We look for the biaxial strain in the (10-10) plane at which In2Bi3Sb (P-6m2) has a volume per atom of 32.597 Å³. A difference of 0.020 Å³ is allowed. The runs use PBE in VASP. We can only run the calculation at -1.5, 0, +1.5 and +3 %. No other settings are available.

The first setting is 0 %. It gives 32.401 Å³. From physics we know that stretching a crystal usually gives it more volume. The current value is too low, so we move to +3 %. The result is 32.788 Å³. Fit a straight line to the last two points. It predicts the target at about +1.5 %. So we try +1.5 %, which gives 32.600 Å³. The value matches 32.597 Å³ within the tolerance, and no further run is needed.